### Finding the biaxial strain in the (111) plane that gives RuO4 (P-43n) a target density

We determine the biaxial strain in the (111) plane at which the density of RuO4 (P-43n) reaches 3.71 g/cm³ within 0.01 g/cm³, using r2SCAN+D3(BJ) calculations in VASP 6.6.1. We considered exclusively the values -2.4, -1.2, 0, +1.2 and +2.4 %.

A first calculation at -2.4 % returns 3.91 g/cm³. Physical reasoning sets the next step: stretching a crystal usually lowers its density. As the value is too high, the search continues at 0 % and obtains 3.78 g/cm³. Following a straight line through the latest pair of runs points to roughly +1.3 %. The calculation at +1.2 % returns 3.71 g/cm³. Agreement with the target of 3.71 g/cm³ is within the tolerance, which concludes the search after three runs.